Goal: a density of states near the Fermi level of 1.04 states/eV per atom, within 0.03 states/eV per atom, among 12 crystals that contain tantalum. Method: PBEsol in FLEUR MaX-R8.1, applied to one candidate after another. Before these calculations, all structures had been relaxed with r2SCAN.

The table gives the known mean atomic mass of each candidate:

```json
[
  {"candidate": "TaWC2 (P3m1)", "mean atomic mass (u)": 97},
  {"candidate": "TaAu (P4/nmm)", "mean atomic mass (u)": 189},
  {"candidate": "Ta3NbC4 (Cmmm)", "mean atomic mass (u)": 85},
  {"candidate": "Ta3In (P4/mmm)", "mean atomic mass (u)": 164},
  {"candidate": "Ta3Rh (Pm-3n)", "mean atomic mass (u)": 161},
  {"candidate": "TaNbCN (P-6m2)", "mean atomic mass (u)": 75},
  {"candidate": "TaNbP2 (P4/mmm)", "mean atomic mass (u)": 84},
  {"candidate": "TaNb6 (I4/mmm)", "mean atomic mass (u)": 105},
  {"candidate": "Ti2Ta2VC5 (R-3m)", "mean atomic mass (u)": 57},
  {"candidate": "Zr3TaC4 (Pm-3m)", "mean atomic mass (u)": 63},
  {"candidate": "TiTa2Nb2Ru5 (P4/mmm)", "mean atomic mass (u)": 110},
  {"candidate": "TaCo2Rh (P4/mmm)", "mean atomic mass (u)": 100}
]
```

The trend holds within crystals that contain tantalum. Earlier results link a higher mean atomic mass to a higher density of states near the Fermi level in most cases. So the mean atomic mass guides the choice.

We start with Ta3NbC4. The result is 0.33 states/eV per atom. The result is too low. Ta3In has a higher mean atomic mass, namely 164 u. It comes out at 0.57 states/eV per atom. Too low. The next choice is TaAu, whose mean atomic mass is higher, at 189 u. Its result is 1.02 states/eV per atom. This is the crystal we were looking for. Its result matches the target, 1.04 states/eV per atom.